The pressure is varied until the maximum zone-centre phonon frequency without LO shift of HfI2F2 (Cmmm) comes to 465.83 cm⁻¹, within 2.00 cm⁻¹. The runs use PBE+D3(BJ) in VASP. The available settings are 0, 0.5, 1 and 1.5 GPa, and no others can be run.

The search starts at 0 GPa. The result is 426.37 cm⁻¹. The first run used a setting at one end of the range, and its result was too low. Only settings on one side of it remain. The next run uses 0.5 GPa and gives 441.20 cm⁻¹. By a linear estimate from the last two runs, the target lies at about 1.33 GPa. The next run uses the nearest setting, 1.5 GPa, and gives 466.77 cm⁻¹. The target is met at 1.5 GPa, where the value is 466.77 cm⁻¹. The search needed three runs.